The question was which of 13 crystals of the Cu3Au type has a Debye temperature of 401.7 K, to within 10.0 K. I calculated the Debye temperature for one candidate at a time with MACE-MPA-0 in MACE.

The table below gives the mean nearest-neighbour distance for each candidate, taken from earlier calculations.

<table>
<tr><th>candidate</th><th>mean nearest-neighbour distance (Å)</th></tr>
<tr><td>MgGa3</td><td>2.979</td></tr>
<tr><td>Al3Cu</td><td>2.767</td></tr>
<tr><td>YTl3</td><td>3.379</td></tr>
<tr><td>YGa3</td><td>3.029</td></tr>
<tr><td>FeCu3</td><td>2.585</td></tr>
<tr><td>YAl3</td><td>3.017</td></tr>
<tr><td>PtRu3</td><td>2.719</td></tr>
<tr><td>YIn3</td><td>3.288</td></tr>
<tr><td>ScGa3</td><td>2.918</td></tr>
<tr><td>NbZn3</td><td>2.789</td></tr>
<tr><td>TaPt3</td><td>2.820</td></tr>
<tr><td>Ni3Tc</td><td>2.567</td></tr>
<tr><td>AgBi3</td><td>3.446</td></tr>
</table>

Past results for crystals of the Cu3Au type show the mean nearest-neighbour distance and Debye temperature moving in opposite directions for the most part, with a larger mean nearest-neighbour distance generally meaning a lower Debye temperature. That shaped the order of the search.

For YTl3, the first candidate, the Debye temperature came out as 157.4 K. Since the result is below the target, I picked TaPt3, whose mean nearest-neighbour distance is smaller, at 2.820 Å. It came out at 246.0 K. That is too low, so the next candidate had a smaller mean nearest-neighbour distance: Ni3Tc, at 2.567 Å. It gave 397.5 K. With 397.5 K, Ni3Tc is within range of 401.7 K, which ended the search after three runs.